This search concerns Mn3Ni3Sn2 (Amm2): which biaxial strain in the (001) plane brings its maximum atomic spin moment to 2.158 μB, within 0.005 μB? Each run is a calculation with PBEsol in GPAW. Only the settings -2.4, -1.2, 0, +1.2 and +2.4 % are available for runs.

The search begins at 0 %, with a result of 2.173 μB. Too high. With one run only, the direction is unclear, and a second run at -2.4 % is made. It yields 2.143 μB. Drawing a straight line through the last two results places the target at about -1.2 %. The run is made at -1.2 %, the nearest setting, and gives 2.157 μB. The target is reached at -1.2 %, where the value is 2.157 μB.